# Finding the strain along [0001] under uniaxial stress that gives B6O (R-3m) a chosen density

The aim here is to find the strain along [0001] under uniaxial stress at which the density of B6O (R-3m) comes to 2.63 g/cm³, within 0.01 g/cm³. Each step is a PBEsol calculation run in VASP. Calculations are available only at -4.5, -3, -1.5 and 0 %, so the answer has to be one of these settings.

A first calculation at -1.5 % yields 2.66 g/cm³.

0 % is the next choice: the value is too high, and stretching a crystal usually lowers its density. It yields 2.63 g/cm³. That is close enough to 2.63 g/cm³, and the search stops after two runs.